We want to find the biaxial strain in the (11-20) plane at which Si6SnC7 (R3m) has a density of 3.953 g/cm³, to within 0.010 g/cm³, using MACE-MPA-0 calculations in MACE 0.3.16. Calculations are available only at the following settings: -2, -1, 0, +1 and +2 %.

At 0 %, the first run gives 3.895 g/cm³. With the result too low, we can rely on a simple physical fact: stretching a crystal usually lowers its density. The setting that this suggests next is −1 %, and it gives 3.953 g/cm³. The result lies within the tolerance of the target value, so no further runs are needed.